The question here is which of 12 crystals that contain hafnium has an effective electron mass of 0.62 mₑ, within 0.03 mₑ. The effective electron mass is calculated one candidate at a time with PBEsol in VASP.

The following table shows the band gap of the candidates, which is known from earlier calculations.

```
candidate    structure  band gap (eV)
BaHfS3            P3m1          1.401
HfSn3O8           Immm          1.669
ZrHf2SnO8        P-4m2          2.607
SrHfAl2O6          R32          3.739
ZrHf6SnO16        Amm2          3.922
HfTiPb2O6         Imm2          2.310
Cs4HfSnCl12       R-3m          2.959
SrHf2PbO6     P4_2/mcm          3.242
Ba3HfTi2O9        P4mm          1.744
ZrHf5N8            I-4          1.634
Hf5SiN8           R-3m          0.958
HfGe2SnO8           P2          2.308
```

For crystals that contain hafnium, previous calculations suggest that a larger band gap usually goes together with a larger effective electron mass. The search made use of this trend.

1. For the first candidate, HfGe2SnO8, the calculated effective electron mass is 0.29 mₑ.
2. This is too low, so the next candidate has a larger band gap: SrHfAl2O6, with 3.739 eV. It gives 0.64 mₑ.

With this value inside the tolerance, this crystal is the one that was looked for.